### The pressure at which Zn (hcp) reaches a set density

At which pressure does the density of Zn (hcp) come to 8.590 g/cm³, within 0.070 g/cm³? The search answers this with r2SCAN calculations in the unnamed code. Calculations are available only at 0, 5, 10, 15 and 20 GPa.

At 0 GPa, the first run gives 7.563 g/cm³. A result that is too low calls for a change of setting. The change is chosen because pressure raises the density. 10 GPa is taken next. It yields 8.409 g/cm³.

The direction is right, the step too short. The next setting is 15 GPa. It yields 8.593 g/cm³. The target of 8.590 g/cm³ is reached within the tolerance. The search ends after three runs.

All runs are collected in the following table. They appear in the order in which they were carried out.

| pressure (GPa) | density (g/cm³) |
|---|---|
| 0 | 7.563 |
| 10 | 8.409 |
| 15 | 8.593 |